The question is this. At which biaxial strain in the (001) plane does the density of ZnS (zinc blende) reach 4.17 g/cm³, within 0.01 g/cm³? We answer it with calculations using PBEsol in VASP 6.6.1. Only a fixed set of settings can be run: -2, -1, 0, +1 and +2 %.

The search begins at +2 %, and this run gives 4.14 g/cm³.

Here the result is too low. Since stretching a crystal usually lowers its density, we can tell where to look rather than guess. The next run uses 0 %, and it yields 4.21 g/cm³.

The last two runs define a straight line. It meets the target at about +1.1 %, so we take the nearest setting, +1 %. The result is 4.17 g/cm³.

That value is near enough to the target, so we stop after three runs.